This search targets a uniaxial stress of -3.4 GPa (within 0.6 GPa) for YSc2In2N5 (R-3m), varying the strain along [1-100] under uniaxial stress. All runs use PBEsol in VASP 6.6.1. Runs can be performed at -2, -1, +1 and +2 %, but not at any intermediate setting.

Our first run is at -2 % and gives -6.4 GPa. So far the value is too low. We know that more stretching needs more tensile stress, so the search continues with +1 % and obtains 3.0 GPa. A straight line through the last two runs reaches the target at about -1.0 %. The nearest available setting, -1 %, gives -3.1 GPa. This is within the tolerance, so the search ends here after three runs.